# Finding the share of Na replaced by Li that sets the band gap of NaS (P-62m)

The target is a band gap of 0.5 eV for NaS (P-62m), within 0.1 eV. The setting to vary is the share of Na replaced by Li. Each run uses PBE+D3(BJ) in CP2K. All structures had been relaxed with PBEsol first. That is a different method from the one used here. The choice of setting is limited to 0, 33.3, 66.7 and 100 %.

Start at 100 %. The result is 0.0 eV. The first value was too low, and it came from an end setting. Only one direction is open. The next run uses 33.3 % and gives 0.5 eV. The value lies within the tolerance, so we stop.